This search asks which share of Hg replaced by Mg gives HgTe (zinc blende) a lattice parameter a of 6.4613 Å, within 0.0040 Å. The calculations are done with PBEsol in Quantum ESPRESSO. Runs can be done at 0, 25, 50, 75 and 100 %, but not at any setting in between or beyond.

At 50 %, the first result is 6.4808 Å. That is too high, and one run does not show which way to go, so a second run is made at 100 %. It gives 6.4388 Å. A linear estimate from the last two runs points to about 73 %. We use 75 %, the nearest setting we can run, and obtain 6.4589 Å. That is close enough to the target of 6.4613 Å, so the search ends after three runs.